At which pressure does the band gap of MgZn3O4 (Pm) reach 2.561 eV, within 0.010 eV? Calculations with G0W0@PBE in VASP answer this. All calculations start from structures that had been relaxed with PBE. Runs can only be done at 0, 2, 4, 6 and 8 GPa. Nothing in between is available.

A first run at 0 GPa gives a value of 2.423 eV. Run 1 was at an end of the available range. The value was too low. The search continues on the one remaining side. Setting 4 GPa gives 2.557 eV. This lies within the tolerance, and the search ends.